**Crystals that contain boron: search for a crystal with the required formation energy**

This record covers a search among 12 crystals that contain boron for a formation energy of -0.4603 eV/atom within 0.0500 eV/atom. The formation energy of each candidate was calculated individually, using PET-OMAD-S in UPET.

For all candidates, the mean atomic mass was available beforehand, as listed below.

```
candidate	mean atomic mass (u)
BBiAsP (R3m)	81.4
LiAuB2C2 (Imm2)	41.6
V5SiB2 (I4/mcm)	38.1
AlIn2BAs4 (Cm)	70.9
B3SbN4 (P-43m)	26.3
Al3BN4 (P-43m)	18.5
ZrAl2B6 (R-3m)	23.3
Hf3TiB8 (P6/mmm)	55.8
GaB2SbAs2 (I-4m2)	60.5
TaMo2B6 (P6/mmm)	48.6
In3B4Sb4As3 (R3m)	78.5
AlB3Sb2N2 (Pmm2)	41.4
```

Previous results for crystals that contain boron had shown that a higher mean atomic mass was mostly accompanied by a higher formation energy, and the next pick was based on this. In3B4Sb4As3 was calculated first. Its formation energy came out at 0.3137 eV/atom. Since the value exceeded the target, TaMo2B6 was chosen for its lower mean atomic mass of 48.6 u. The result was -0.4588 eV/atom. The target of -0.4603 eV/atom was met by TaMo2B6, at -0.4588 eV/atom, after two runs.